Goal: among 11 crystals that contain potassium, find one with a minimum direct gap of 3.176 eV (tolerance 0.100 eV). Each candidate is calculated separately in VASP 6.6.1 at the r2SCAN level.

Candidates with their known mean atomic mass:

```
candidate,mean atomic mass (u)
KScPb2S6 (Amm2),69.08
KPTeH2O3 (Cm),30.96
KCaZrTaO6 (F-43m),44.73
KAg3Se2 (C2/m),86.77
CsK2Bi (Heusler),105.02
KYHf2O6 (P4/mmm),58.10
KPH2SO3 (Cm),19.02
KPb2Br5 (I4/mcm),106.63
Rb2K2Br2O (I4/mmm),60.71
K2Sb4S7 (C2/c),60.74
KLaTi2O6 (P4/mmm),36.97
```

Choice of candidate uses a trend from earlier results: among crystals that contain potassium, those with a higher mean atomic mass mostly have a smaller minimum direct gap.

Starting with CsK2Bi, the minimum direct gap comes out at 0.956 eV. The result lies below the target. The next candidate therefore has a lower mean atomic mass: K2Sb4S7, at 60.74 u, which gives 1.958 eV. The result is below target. Next comes KCaZrTaO6, whose mean atomic mass is lower at 44.73 u, and it gives 3.244 eV. This is the crystal that was looked for, so the search stops here.